## Tuning the minimum direct gap of AlH3 (R-3c) through the pressure

The aim is to find the pressure at which AlH3 (R-3c) has a minimum direct gap of 3.703 eV, to within 0.030 eV. The runs use r2SCAN in VASP. Calculations can be done at 0, 1.5, 3 and 4.5 GPa and at no other setting.

We start at 0 GPa and get 3.186 eV. We started at the end of the range, and the result came out too low. That leaves settings on one side only. Next is 1.5 GPa, which gives 3.440 eV.

Drawing a straight line through the last two results gives roughly 3.1 GPa. The nearest setting we can use is 3 GPa, and it gives 3.632 eV. Closer, but not there yet. We continue to 4.5 GPa and get 3.789 eV. No setting meets the target. 3 GPa and 4.5 GPa are neighbours, and 3.703 eV lies between their results, but neither is within the tolerance. The closest is 3 GPa, at 3.632 eV. A straight line between the two reaches 3.703 eV at about 3.7 GPa.